**MnCdSe2 (Cm): setting the mean nearest-neighbour distance with the biaxial strain in the (010) plane**

Using PBEsol in VASP, we look for the biaxial strain in the (010) plane that brings the mean nearest-neighbour distance of MnCdSe2 (Cm) to 2.522 Å, with a tolerance of 0.001 Å. The available settings are limited to -1.6, -0.8, 0, +0.8 and +1.6 %.

The first run, at +1.6 %, gives 2.533 Å.
Our current value is too high, and stretching a crystal usually moves its atoms apart. The search therefore moves to +0.8 %, which gives 2.526 Å.
From a straight line through the previous two runs, the estimate is about +0.34 %. The next run is at 0 %, as near to it as we can get, giving 2.519 Å.
Here the search finds no suitable setting. Neighbours 0 % and +0.8 % give results on either side of 2.522 Å, and both are outside the tolerance. The best we can do is 0 %, at 2.519 Å. Interpolating in a straight line between the two results, the target would be reached at about +0.34 %.